# Looking through crystals of three elements for the right Young's modulus

Here is how I searched 14 crystals of three elements for a Young's modulus of 108.7 GPa, to within 10.0 GPa. Each candidate was calculated separately with MACE-MPA-0+D3(BJ) in MACE.

I already had the volume per atom of every candidate from previous calculations, listed below.

| candidate | volume per atom (Å³) |
|---|---|
| ZrTiCl8 (P-1) | 27.14 |
| BeSnAs2 (R3m) | 22.12 |
| ZrTiCl8 (P2) | 27.09 |
| HfSi5N8 (R-3m) | 9.12 |
| InGeTe3 (R-3) | 30.43 |
| In8SeS7 (R3m) | 27.50 |
| AgIO4 (I-42m) | 16.38 |
| PaYO4 (I4_1/amd) | 12.93 |
| BiSbI6 (P312) | 41.62 |
| Sc2CdO4 (spinel) | 13.02 |
| Si2PbN4 (Imma) | 10.55 |
| AlGaS3 (C2/m) | 18.78 |
| La2AsN (Fd-3m) | 22.84 |
| Hf2SO (P-6m2) | 13.92 |

I chose with one rule in mind: for crystals of three elements, earlier results show the volume per atom and the Young's modulus mostly move in opposite directions, so a larger volume per atom points to a lower Young's modulus. The first crystal I calculated was La2AsN, which gave 97.7 GPa. As the last result was too low, the search moved to a smaller volume per atom and took BeSnAs2 (22.12 Å³), giving 80.3 GPa. BeSnAs2 moved the result away from the target despite its volume per atom, which shows that volume per atom isn't the whole story. The search went on from there. As the last result was too low, the search moved to a smaller volume per atom and took AgIO4 (16.38 Å³), giving 13.7 GPa. AgIO4 went the wrong way, contrary to what I expected from its volume per atom. So volume per atom is only part of the picture, and I continued. As the last result was too low, the search moved to a smaller volume per atom and took Si2PbN4 (10.55 Å³), giving 325.4 GPa. A straight line through the last two results puts the target at a volume per atom of about 14.60 Å³. Of the crystals left, Hf2SO comes nearest (13.92 Å³), and it gave 110.2 GPa. So this is the crystal I was looking for, and I stopped after five runs.